The aim is to find the biaxial strain in the (010) plane at which the effective hole mass of LiNbO3 (C2/m) equals 1.55 mₑ to within 0.01 mₑ. I use LDA calculations carried out with SIESTA. Before these calculations, I relaxed the crystal structures with a different method, PBE. I could only run calculations at -2.25, -1.5, -0.75 and 0 %, so the answer is restricted to these settings.

I start at −2.25 % and obtain 1.45 mₑ.

I began at an extreme of the setting range and obtained a value below the target. That left settings on one side only, and I continued with −0.75 %, which yielded 1.54 mₑ. This matches the target of 1.55 mₑ within the tolerance, so I stopped the search after two runs.